## Setting the minimum direct gap of CsCdF3 (cubic perovskite) by varying the strain along [001] under uniaxial stress

Which strain along [001] under uniaxial stress gives CsCdF3 (cubic perovskite) a minimum direct gap of 7.232 eV, within 0.010 eV? We address this with GLLB-SC calculations in GPAW 26.7.0. We used structures relaxed previously with r2SCAN. Calculations are available only at 0, +1.2, +2.4 and +3.6 %.

We start at 0 %. This gives 7.430 eV. The first run used a setting at one end of the range and gave a value that is too high. Only settings on one side remain. The next run therefore uses +1.2 %, which gives 7.370 eV. Fitting a straight line to the last two points gives roughly +4.0 %. The nearest setting we can use is +3.6 %. It returns 7.231 eV. It matches 7.232 eV within the tolerance. The search ends after three runs.